### Search for a given formation energy in crystals that contain tungsten

Question: which of 14 crystals that contain tungsten has a formation energy of -0.2382 eV/atom, within 0.0300 eV/atom? The formation energy is calculated with r2SCAN+SOC in the unnamed code, one candidate at a time. The table gives the known mean atomic mass for every candidate.

```
candidate,structure,mean atomic mass (u)
Nb2W2CN3,P3m1,75.9
HfTaWC3,Imm2,96.6
TaWMo4,Cmmm,124.8
Ti2AlW,P4_2/mmc,76.6
RhIrWMo,Pmmm,143.7
Zr2TaWN2,P4mm,95.9
WMoSi4,P4/mmm,65.4
TaW2Si6,Fmmm,79.7
WN,rock salt,98.9
TaAl2W5,P-4m2,144.3
TiCuRuW,P4mm,99.1
W3N,P6_322,141.4
AlWN2,P3m1,59.7
Ta2W3C5,P-6m2,97.3
```

Since a higher mean atomic mass has mostly meant a higher formation energy for crystals that contain tungsten in earlier results, the next candidate is picked by its mean atomic mass.

1. First up is HfTaWC3, at -0.5693 eV/atom.
2. To go up, the next choice is TaWMo4, whose mean atomic mass of 124.8 u is higher. It gives -0.0990 eV/atom.
3. To come down, the next choice is WN, whose mean atomic mass of 98.9 u is lower. It gives 0.3307 eV/atom.
4. WN breaks the rule of thumb and moves away from the target. Since mean atomic mass is not all that counts, the search goes on. To come down, the next choice is Ta2W3C5, whose mean atomic mass of 97.3 u is lower. It gives -0.2477 eV/atom.

That matches the target of -0.2382 eV/atom, so this is the crystal sought, found after four runs.